Among 9 indium interstitials, one with a defect formation energy of 2.372 eV within 0.100 eV is sought. MACE-MPA-0+D3(BJ) calculations in MACE 0.3.16 treat one candidate at a time. The following values of maximum shift of a host atom come from earlier calculations on the candidates.

| candidate | crystal structure | defect | max. shift of a host atom (Å) |
|---|---|---|---|
| GaInO3 | R-3 | In interstitial, cell of 41 atoms | 0.421 |
| GaInN2 | P3m1 | In interstitial, cell of 37 atoms | 0.939 |
| Ga3InSe4 | P3m1 | In interstitial, cell of 33 atoms | 0.238 |
| Ga2In3As4P | R3m | In interstitial, cell of 31 atoms | 2.714 |
| InSe | P-6m2 | In interstitial, +2% biaxial strain in the (0001) plane, cell of 33 atoms | 0.308 |
| GaIn4As5 | R3m | In interstitial, cell of 31 atoms | 0.165 |
| Ga3InTe2Se2 | P3m1 | In interstitial, cell of 33 atoms | 0.188 |
| In2SbAs | P3m1 | In interstitial, cell of 37 atoms | 0.233 |
| In2SeS | P-3m1 | In interstitial, cell of 33 atoms | 0.167 |

Among indium interstitials, a larger maximum shift of a host atom has mostly gone with a higher defect formation energy in earlier results. The choice of the next candidate relies on this, within indium interstitials only.

The first candidate is the In interstitial in GaInN2, with a defect formation energy of 6.033 eV.

Too high: the search moves to a smaller maximum shift of a host atom, choosing the In interstitial in GaIn4As5 (0.165 Å). The result is 2.427 eV.

This crystal is the one sought, and the search ends after two runs.